Which strain along [001] under uniaxial stress gives InBN2 (P-4m2) a density of 6.238 g/cm³, within 0.005 g/cm³? Calculations with SevenNet-l3i5+D3(BJ) in SevenNet 0.13.0 settle this. Only -1.5, 0, +1.5 and +3 % are available as settings for the runs.

Our first run uses −1.5 % and returns 6.341 g/cm³. So far the result is too high. We know that stretching a crystal usually lowers its density, so the next run uses 0 % and gives 6.309 g/cm³.

From the last two runs, a linear estimate gives about +3.3 %. The nearest setting we can use is +3 %, and it gives 6.236 g/cm³. The run at +3 % gives 6.236 g/cm³ and so meets the target of 6.238 g/cm³.